Setting the density of Ca3SbN (Pm-3m) by adjusting the biaxial strain in the (111) plane

This page records a search for the biaxial strain in the (111) plane at which the density of Ca3SbN (Pm-3m) comes to 3.905 g/cm³, with a tolerance of 0.010 g/cm³. All runs use PET-OMAD-S in UPET. The set of possible runs is fixed: -3, -2, -1 and 0 %.

At 0 %, the first value obtained is 3.839 g/cm³. So far the result is too low, and we know that stretching a crystal usually lowers its density. That points to −1 % as the next setting. It gives 3.903 g/cm³. That is close enough to the target of 3.905 g/cm³, and the search stops after two runs.